This search looks among 8 crystals with the rock-salt structure for one with a minimum direct gap of 5.290 eV, within 0.200 eV. Candidates are calculated one by one with LAK in VASP. For each candidate, the known mean atomic mass is shown in the table.

| candidate | mean atomic mass (u) |
|---|---|
| BaS | 85 |
| CdO | 64 |
| CsCl | 84 |
| BeO | 13 |
| CsI | 130 |
| MgSe | 52 |
| GeTe | 100 |
| MgS | 28 |

Earlier results for crystals with the rock-salt structure show a trend. Those with a higher mean atomic mass mostly have a smaller minimum direct gap. We use this to guide the choice.

The first candidate is CdO. Its minimum direct gap comes out at 1.339 eV. Since the value is too low, we move to a lower mean atomic mass. The candidate is MgS (28 u), which gives 5.208 eV. This crystal is the one we looked for. The search ends here.